Dependence of the strain normal to the plane of Si5Sn (P2_1/m) on biaxial strain in the (001) plane

For Si5Sn (P2_1/m), the biaxial strain in the (001) plane that gives a strain normal to the plane of -0.56 % within 0.10 % is determined with LDA, using VASP. Runs are restricted to -2, -1, +1 and +2 %.

The first run, at +2 %, gives -1.01 %. Because a crystal that is stretched in a plane usually gets thinner across it, and the value so far is too low, the search was moved to +1 %. A value of -0.54 % was found. The result is close enough to -0.56 %, so the search is ended. In total, two runs were made. An interpolation between the runs gives about +1.04 % for exactly -0.56 %.